Finding a crystal with a chosen elastic constant C44 among crystals of space group R3m

We search 14 crystals of space group R3m for an elastic constant C44 of 63.5 GPa. The tolerance is 2.0 GPa. Candidates are calculated one at a time with MACE-MPA-0 in MACE 0.3.16. The following table lists the volume per atom of the candidates. All values come from earlier calculations.

```json
[
  {"candidate": "CoNiSi2Bi2", "volume per atom (Å³)": 18.591},
  {"candidate": "AlGa4P5", "volume per atom (Å³)": 20.864},
  {"candidate": "Al3GaIn3As7", "volume per atom (Å³)": 25.957},
  {"candidate": "Al2PN", "volume per atom (Å³)": 15.157},
  {"candidate": "NaAuBrCl", "volume per atom (Å³)": 30.622},
  {"candidate": "GaAlAs2", "volume per atom (Å³)": 23.498},
  {"candidate": "In4SiPb", "volume per atom (Å³)": 28.292},
  {"candidate": "Si9C5", "volume per atom (Å³)": 12.364},
  {"candidate": "ScInCdO4", "volume per atom (Å³)": 14.217},
  {"candidate": "Be3CdTe2S2", "volume per atom (Å³)": 21.707},
  {"candidate": "ZnSnAsP", "volume per atom (Å³)": 24.909},
  {"candidate": "EuGdO2", "volume per atom (Å³)": 20.289},
  {"candidate": "GaInP2", "volume per atom (Å³)": 23.881},
  {"candidate": "V2MnCoAs2", "volume per atom (Å³)": 14.409}
]
```

Earlier results on crystals of space group R3m help here. Where the volume per atom is larger, the elastic constant C44 is mostly lower. The next candidate is chosen on this basis. The first candidate is EuGdO2. Its elastic constant C44 comes out as 33.5 GPa. The last result is too low. So the next candidate has a smaller volume per atom: Si9C5, at 12.364 Å³. It gives 64.2 GPa. The target was 63.5 GPa. This crystal meets it, so the search stops here.